We want the density of AlAs (zinc blende) to be 3.74 g/cm³, give or take 0.03 g/cm³. The setting we change is the share of As replaced by Sb. Each run is a PBE calculation in GPAW. Pick from 0, 25, 50, 75 and 100 %. Those are the only settings we can run.

Our first setting is 75 %. It gives 4.01 g/cm³.
This is above the target. One point alone shows no direction, so we add a run at 50 %. It gives 3.90 g/cm³.
From the last two runs, a linear estimate puts the target at about 14 %. We take 25 %, the closest available. It gives 3.75 g/cm³.
This is close enough to the target of 3.74 g/cm³, and we stop after three runs.